### Finding the biaxial strain in the (100) plane at which NiCu3 (Cmmm) reaches a given density

The aim was to find the biaxial strain in the (100) plane at which the density of NiCu3 (Cmmm) reached 9.523 g/cm³, within 0.020 g/cm³. Calculations with PBEsol in GPAW 26.7.0 were used to answer this. Runs were possible only at the following settings: -2.4, -1.2, 0, +1.2 and +2.4 %.

At -1.2 %, the first run gave 9.426 g/cm³. Because stretching a crystal usually lowers its density, a result that was too low indicated which side to search next. The workflow ran -2.4 % and obtained 9.536 g/cm³. The tolerance was met at this point, and the search ended.